Biaxial strain in the (010) plane as a handle on the in-plane stress of Ge2Sn2Te3S (Cm)

Task: find the biaxial strain in the (010) plane at which the in-plane stress of Ge2Sn2Te3S (Cm) reaches -1.28 GPa, within 0.10 GPa. Each trial is a PET-MAD-S 1.6 calculation in UPET 0.3.1. The settings that can be run are -2, -1, +1 and +2 %, and nothing in between.

We start at +2 % and obtain 1.06 GPa.

So far the result is too high, and it is known that more stretching needs more tensile stress. The search therefore continues with -1 % and obtains -0.63 GPa.

Taking a straight line through the last two points, the target falls at about -2.2 %. Running at the nearest setting, -2 %, gives -1.34 GPa.

That is close enough to -1.28 GPa to lie within the tolerance, so the search stops after three runs.